## Films that contain carbon: selection by minimum direct gap

The aim is to find which of 11 films that contain carbon has a minimum direct gap of 1.093 eV, within 0.090 eV. The minimum direct gap is calculated with PBEsol in VASP, one candidate at a time.

From earlier calculations, the mean nearest-neighbour distance is known for every candidate. The values are shown below.

| candidate | crystal structure | film | mean nearest-neighbour distance (Å) |
|---|---|---|---|
| CaCd2C3N6(010) | C2/m | 16.0 Å | 1.51 |
| Rb4PdPtC4(11-20) | P-3m1 | 10.7 Å | 2.08 |
| NaC(110) | I4_1/acd | 9.5 Å | 1.89 |
| HfC(110) | zinc blende | 7.1 Å | 2.09 |
| Zr4As4C(100) | I4/mmm | 9.3 Å | 2.45 |
| Pb3Se2C3O7(010) | – | 8 Å, Se at the surface | 1.60 |
| LaLuCO(11-20) | R3m | 3.6 Å | 2.17 |
| Al2TeC(11-20) | R3m | 7.2 Å | 2.09 |
| B2CS(11-20) | R3m | 7.2 Å | 1.64 |
| Si2GeSnC2(010) | Cm | 3.4 Å | 1.93 |
| VInC2(11-20) | R3m | 10.2 Å | 1.92 |

Earlier results for films that contain carbon indicate that the mean nearest-neighbour distance and the minimum direct gap mostly move in opposite directions. Candidates with a larger mean nearest-neighbour distance are therefore expected to have a smaller minimum direct gap. Starting with CaCd2C3N6(010), the search obtains a minimum direct gap of 2.633 eV. Since the result is above the target, a crystal with a larger mean nearest-neighbour distance is chosen next. This is Si2GeSnC2(010), whose mean nearest-neighbour distance is 1.93 Å, and its result is 1.484 eV. A linear estimate from the last two results suggests a mean nearest-neighbour distance of roughly 2.07 Å. The closest remaining candidate is Rb4PdPtC4(11-20) (2.08 Å), which yields 1.044 eV. This crystal meets the target of 1.093 eV within the tolerance, and the search ends after three runs.